The question here is what strain along [001] under uniaxial stress brings the volume per atom of CaF2 (fluorite) to 13.490 Å³, within 0.010 Å³. Runs with PBEsol in Quantum ESPRESSO are used to find it. The settings covered by the runs are 0, +1, +2 and +3 %. No other settings can be checked with this data.

The first setting tried is 0 %, and the result is 13.256 Å³. The current value is too low, and stretching a crystal usually gives it more volume. The search therefore moves to +2 %, which gives 13.407 Å³. The last two runs define a straight line that meets the target at about +3.1 %. The nearest setting available is +3 %, where the calculation gives 13.483 Å³. The result is within the tolerance, so the search stops here.